## Locating a crystal with a set electron affinity among films with (001) faces

Sought: one of 13 films with (001) faces with an electron affinity of 1.7 eV, within 0.1 eV. Candidates are calculated one at a time with PBEsol in VASP 6.6.1.

The table gives the band gap of every candidate from earlier calculations.

```
candidate        crystal structure                    film  band gap (eV)
MgF2(001)                   rutile                  13.8 Å          6.080
GeSnO4(001)                 P2_1/c                   5.1 Å          1.092
HfTiO4(001)                   P2_1                  10.1 Å          2.638
PbS(001)                 rock salt                  11.7 Å          1.108
SiGe(001)                     C2/c        11.1 Å, H-capped          1.054
HfO2(001)                        –  8 Å, Hf at the surface          3.207
YN(001)                  rock salt                   9.7 Å          0.149
BaLaHfBiO6(001)                  –  9 Å, Bi at the surface          2.822
HfSe2(001)                  P2_1/c                  12.9 Å          0.896
ZrHfO4(001)                   P2/c                   7.9 Å          3.451
SnTe2(001)                    Pa-3                   7.5 Å          0.546
K3SbS4(001)                  I-43m                  11.5 Å          2.171
MgGeO3(001)                   C2/c                   5.1 Å          2.793
```

Among films with (001) faces, those with a larger band gap have mostly had a smaller electron affinity in earlier results, and the search uses this.

Starting with HfO2(001) gives an electron affinity of 2.0 eV.

The value lies above the target, so ZrHfO4(001) is chosen for its larger band gap, 3.451 eV. It yields 2.5 eV.

ZrHfO4(001) gives a result further from the target, contrary to the rule of thumb. So more than band gap matters. The next candidate, MgF2(001), was chosen for its larger band gap of 6.080 eV, because the previous value was too high. It gave 1.7 eV.

The result is within the tolerance. This crystal is the one sought, found after three runs.